This entry tracks a search for the strain along [001] under uniaxial stress that brings the volume per atom of GaIn2Sb2P (I-4m2) to 29.779 Å³, within 0.020 Å³, using r2SCAN calculations in VASP 6.6.1. Calculations are available only at the following settings: -2, -1, 0, +1 and +2 %.

The search begins at -1 %, which gives 29.683 Å³. The value so far is too low. Since stretching a crystal usually gives it more volume, the next setting to try is 0 %, which gives 29.791 Å³.

This is within the tolerance of the target, so the search stops here after two runs. An interpolation between the runs puts the point where the value equals 29.779 Å³ at about -0.11 %.